Screening of films with (100) faces that contain silicon for a target work function

This section describes a search among 11 films with (100) faces that contain silicon for a work function of 4.751 eV (tolerance 0.040 eV). Candidates were calculated sequentially with PBE in the unnamed code.

Earlier calculations provide the mean nearest-neighbour distance for every candidate. These values are collected in the following table.

<table>
<tr><th>candidate</th><th>crystal structure</th><th>film</th><th>mean nearest-neighbour distance (Å)</th></tr>
<tr><td>VWMoSi6(100)</td><td>Fmm2</td><td>6.8 Å</td><td>2.54</td></tr>
<tr><td>W3Si4Ge2(100)</td><td>C2/m</td><td>4.0 Å</td><td>2.56</td></tr>
<tr><td>Zr2Ni5Pd5Si5Ge3(100)</td><td>–</td><td>8 Å, Zr at the surface</td><td>2.39</td></tr>
<tr><td>Zr2TiTaSi4(100)</td><td>–</td><td>8 Å, Ta at the surface</td><td>2.51</td></tr>
<tr><td>LaNiSi(100)</td><td>I4_1md</td><td>8.4 Å</td><td>2.54</td></tr>
<tr><td>NiRu2Si6(100)</td><td>Immm</td><td>5.8 Å</td><td>2.36</td></tr>
<tr><td>Ru4Si2GePb(100)</td><td>–</td><td>10 Å, Pb at the surface</td><td>2.46</td></tr>
<tr><td>Mn2SiGe(100)</td><td>P2_1</td><td>9.2 Å</td><td>2.37</td></tr>
<tr><td>CrCoSi2(100)</td><td>P2_1</td><td>4.6 Å</td><td>2.27</td></tr>
<tr><td>CoNi2Si6(100)</td><td>I4/mmm</td><td>5.7 Å</td><td>2.32</td></tr>
<tr><td>LaIrSi3(100)</td><td>I4mm</td><td>4.3 Å</td><td>2.54</td></tr>
</table>

Earlier results for films with (100) faces that contain silicon show that those with a larger mean nearest-neighbour distance mostly have a smaller work function, and this trend was used to guide the choice of candidates.

The first candidate is LaIrSi3(100), for which the work function comes out at 4.126 eV. Being below the target, this result points to a smaller mean nearest-neighbour distance. Zr2Ni5Pd5Si5Ge3(100), with 2.39 Å, was therefore calculated next and gives 3.882 eV. Contrary to the expected trend, Zr2Ni5Pd5Si5Ge3(100) moves the result away from the target, so the mean nearest-neighbour distance cannot be the sole guide. Being below the target, this result points to a smaller mean nearest-neighbour distance. CrCoSi2(100), with 2.27 Å, was therefore calculated next and gives 4.827 eV. The value lies above the target. The next candidate, CoNi2Si6(100), has a larger mean nearest-neighbour distance of 2.32 Å and yields 4.924 eV. The result for CoNi2Si6(100) moved away from the target, contrary to the rule of thumb, so the mean nearest-neighbour distance is evidently not the only factor. Being above the target, this result points to a larger mean nearest-neighbour distance. NiRu2Si6(100), with 2.36 Å, was therefore calculated next and gives 4.768 eV. The search thus ends with this crystal, whose value agrees with the target of 4.751 eV within the tolerance.